Na3Sb (P6_3/mmc): finding the biaxial strain in the (0001) plane that gives the wanted mean nearest-neighbour distance

For Na3Sb (P6_3/mmc), which biaxial strain in the (0001) plane gives a mean nearest-neighbour distance of 3.1057 Å? A result within 0.0020 Å counts. We find out with PBEsol in VASP. Keep the available settings in mind. They are -0.8, 0, +0.8 and +1.6 %, and nothing in between.

The first try is at 0 %, and it gives 3.1003 Å.

With the value too low, we look to what we know: stretching a crystal usually moves its atoms apart. This points to +1.6 %, which gives 3.1183 Å.

Using a straight line through the last two runs, we expect the target near +0.48 %. The closest setting is +0.8 %, and it gives 3.1093 Å.

The target of 3.1057 Å is bracketed by 0 % and +0.8 %, which are neighbouring settings. Both results still fall outside the tolerance. We report +0.8 % as the closest, with 3.1093 Å. If we draw a straight line between the two results, the target sits at about +0.48 %.

The table below lists all of these runs, in the order they were made.

```
strain (%),mean nearest-neighbour distance (Å)
0,3.1003
1.6,3.1183
0.8,3.1093
```